At which pressure does the mean nearest-neighbour distance of SnS2 (Fd-3m) reach 2.5687 Å, within 0.0020 Å? Calculations with PBEsol in VASP answer this. Calculations are available only at 0, 1, 2 and 3 GPa.

The first run, at 0 GPa, gives 2.5721 Å. The last result was too high. In general, pressure usually brings the atoms closer together. This led to 2 GPa as the next setting, with a result of 2.5557 Å. Since the target lies between the values at 0 GPa and 2 GPa, the next setting is 1 GPa. It yields 2.5634 Å. Neither 0 GPa nor 1 GPa gives a result within the tolerance, although the target of 2.5687 Å lies between them. They are neighbouring settings. The closer value, 2.5721 Å, belongs to 0 GPa. A straight line between the two results reaches the target at about 0.4 GPa.